### Which shear strain between [11-20] and [1-100] gives InP (wurtzite) the minimum direct gap we want

Take InP (wurtzite). Which shear strain between [11-20] and [1-100] gives it a minimum direct gap of 0.44 eV, to within 0.01 eV? We'll find out by running PBE in VASP. The choices are 0, +2.25, +4.5 and +6.75 %. Those are the only settings we can run.

Start with 0 %. It comes out at 0.50 eV. The first run used the extreme setting. Its value came out too high. That leaves one direction. We try +4.5 % and get 0.37 eV. Draw a straight line through the last two runs. It hits the target at about +2.1 %. The nearest setting we can use is +2.25 %. There we get 0.44 eV. That is close enough to 0.44 eV. The search is done after three runs.